To find which of 11 films that contain palladium comes within 0.06 J/m² of a surface energy of 2.27 J/m², I ran LDA in Quantum ESPRESSO 7.5 for one candidate at a time. Earlier calculations already give the mean nearest-neighbour distance of every candidate. They are listed below.

```
candidate       crystal structure    film  mean nearest-neighbour distance (Å)
Ag2PdSn(100)                 Pmmn   4.6 Å                                 2.68
CoHgPd2O4(100)               C2/m  17.7 Å                                 1.93
CoPdO2(11-20)                R-3m   7.0 Å                                 1.86
PdSe2(001)                   Pa-3   9.2 Å                                 2.44
Co2Pd(11-20)            CdI2 type   5.1 Å                                 2.35
Pd2Pt4Ge3(010)               Amm2   5.8 Å                                 2.47
Pd2Ge(10-10)                P-62m   5.8 Å                                 2.46
HgPd(110)                  P4/mmm   6.3 Å                                 2.75
Fe3CoNiPd(010)               Amm2   5.3 Å                                 2.42
PdSi(001)                    Pnma  12.1 Å                                 2.40
PdAs2(001)                   C2/c   5.3 Å                                 2.41
```

The choice of candidates rests on earlier results for films that contain palladium: those with a larger mean nearest-neighbour distance mostly have a lower surface energy.

1. For Pd2Pt4Ge3(010), the first candidate, the result is 1.77 J/m².
2. The value is too low, so a smaller mean nearest-neighbour distance is needed. Co2Pd(11-20), at 2.35 Å, gives 2.46 J/m².
3. The last two results give a linear estimate of about 2.38 Å for the mean nearest-neighbour distance. Among the remaining candidates, PdSi(001) is nearest at 2.40 Å. It gives 1.92 J/m².

After three runs, I have stopped the search with nothing found. The results and the search rule put the mean nearest-neighbour distance of the wanted crystal between 2.35 Å and 2.40 Å, with 2.27 J/m² as the aim, but no candidate left untried lies in that interval. The closest was Co2Pd(11-20), with 2.46 J/m².